I want to find, among 9 crystals of space group P-43m, one with a bulk modulus of 41.90 GPa within 3.00 GPa. Each candidate is calculated separately with PET-OMAD-S in UPET.

Earlier calculations give the mean nearest-neighbour distance of each candidate, as listed below.

```
candidate   mean nearest-neighbour distance (Å)
Lu3YNi4Sb4                                 2.69
ZnCd3Te4                                   2.71
Zn4Se3O                                    2.19
Ga4SbN3                                    2.10
AlB3As4                                    2.16
Si3Sn5                                     2.64
Si3As4                                     2.40
Ga4PN3                                     2.03
Zn4TeS3                                    2.38
```

Earlier results for crystals of space group P-43m show that those with a larger mean nearest-neighbour distance mostly have a lower bulk modulus. I use this to choose the next candidate. The first candidate is Si3As4. Its bulk modulus is 61.45 GPa. The value is too high, so the next candidate is Si3Sn5, with a larger mean nearest-neighbour distance of 2.64 Å. It yields 51.34 GPa. Too high. I move to a larger mean nearest-neighbour distance and choose ZnCd3Te4 (2.71 Å), which gives 42.29 GPa. That matches the target of 41.90 GPa within the tolerance, so I stop here.